Using MACE-MPA-0 in MACE 0.3.16, we look for the strain along [110] under uniaxial stress that brings the volume per atom of BaCaTi2O6 (P4mm) to 12.701 Å³, with a tolerance of 0.008 Å³. The available settings are limited to -1, 0, +1 and +2 %.

Starting at 0 %, the result is 12.786 Å³. Too high so far. To see which way the value moves, we make a second run at +2 %, which gives 12.678 Å³. The results at 0 % and +2 % enclose the target, so +1 % comes next. It yields 12.698 Å³. That is within the tolerance, so the search ends here.